The task: among 11 crystals of two elements, find one with a minimum direct gap of 0.935 eV, within 0.100 eV. Each candidate takes a WC calculation in FLEUR MaX-R8.1, run one after another. Before these calculations, the structures had been relaxed with a different method, r2SCAN.

This table lists the known mean atomic mass of each candidate.

| candidate | structure | mean atomic mass (u) |
|---|---|---|
| Si5Ge | P-3m1 | 35.51 |
| SrH2 | Pnma | 29.88 |
| NaCl | rock salt | 29.22 |
| GaN | rock salt | 41.87 |
| RuS2 | Pa-3 | 55.06 |
| SnC | zinc blende | 65.36 |
| Si3Ge5 | Pmm2 | 55.93 |
| ZrO2 | I4_1/amd | 41.07 |
| CdSe | wurtzite | 95.69 |
| FeB2 | Pnma | 25.82 |
| ZrO2 | Pnma | 41.07 |

Earlier results for crystals of two elements show that those with a higher mean atomic mass mostly have a smaller minimum direct gap. We use this to guide the choice.

1. The first candidate is SrH2, with a minimum direct gap of 3.696 eV.
2. This lies above the target. A crystal with a higher mean atomic mass comes next, namely SnC (65.36 u), and the result is 0.691 eV.
3. From the last two results, a linear estimate gives a mean atomic mass of about 62.48 u. We take Si3Ge5, the nearest remaining crystal at 55.93 u, and get 0.539 eV.
4. The result for Si3Ge5 moved away from the target, against the rule of thumb, so mean atomic mass is not all that counts. We continue the search. Since the value is too low, the next candidate has a lower mean atomic mass: GaN with 41.87 u, giving 2.747 eV.
5. A straight line through the last two results puts the target at a mean atomic mass of about 53.41 u. Of the crystals left, RuS2 (55.06 u) comes nearest, and it gives 0.917 eV.

That is close enough to the target of 0.935 eV, so this crystal is the answer.